Calculations with PET-OMat-S in UPET were run on one candidate at a time to find which of 10 crystals that contain hafnium had a Debye temperature of 426 K, within 10 K.

The following values of volume per atom, one per candidate, came from earlier calculations.

\begin{tabular}{lrr}
\hline
candidate & structure & volume per atom (Å³) \\
\hline
HfTi2W3N6 & P3m1 & 10.337 \\
HfS2 & Pca2\_1 & 19.874 \\
HfGeO4 & Pmn2\_1 & 11.224 \\
Hf2Co4Si3Ge & Amm2 & 13.645 \\
Hf2MoCN2 & Imm2 & 11.432 \\
ZrHfAlAsTe2 & P-4m2 & 21.870 \\
Zr7HfC6N2 & C2/m & 12.770 \\
Zr3Hf3C2N4 & Pm & 12.213 \\
ZrHfN & Pm & 15.829 \\
Hf2TiRuN4 & Pmmm & 10.807 \\
\hline
\end{tabular}

The choice was guided by earlier results for crystals that contain hafnium: in most of them, a larger volume per atom came with a lower Debye temperature. Starting with HfTi2W3N6, the result was 592 K. To bring the value down toward the target, ZrHfN was taken next for its larger volume per atom of 15.829 Å³. The result was 424 K. This crystal was accepted as the one sought, which ended the search.